Calculations with CHGNet 0.3.0, run in the chgnet package, are used here to find which of 10 films that contain titanium has a surface energy of 0.55 J/m², within a tolerance of 0.04 J/m², testing one candidate at a time. The table below gives the mean nearest-neighbour distance for each candidate, taken from earlier calculations.

```
candidate      crystal structure    film  mean nearest-neighbour distance (Å)
ZrTiN2(11-20)               R-3m   9.3 Å                                2.092
TiB(001)                    Pnma   9.1 Å                                2.025
TiIrO4(100)                 Cmmm   6.4 Å                                1.923
Ti2O3(0001)                 R-3c   9.3 Å                                1.940
TiSi(100)                   Pnma  16.1 Å                                2.457
TiTaCoRu(110)               P4mm   4.3 Å                                2.465
TiVO4(100)                 I-4m2   5.6 Å                                1.863
Ti2Pd3(001)                 Cmcm   9.1 Å                                2.630
TiRuO4(100)                 Cmmm   6.5 Å                                1.905
ZrTiO4(100)                I-4m2   7.8 Å                                1.927
```

Previous results for films that contain titanium point to a pattern. Those with a larger mean nearest-neighbour distance tend to have a higher surface energy, and this pattern steers the search.

We start with TiB(001). Its surface energy is 2.14 J/m².

To bring the value down toward the target, we take TiVO4(100), with a smaller mean nearest-neighbour distance of 1.863 Å. Its result is 0.41 J/m².

A linear estimate from the two latest results suggests a mean nearest-neighbour distance of roughly 1.876 Å. Among those not yet tried, TiRuO4(100) is nearest, with 1.905 Å. Its result is 0.55 J/m².

This is close enough to the target of 0.55 J/m², so this crystal is the one the search was looking for, found after three runs.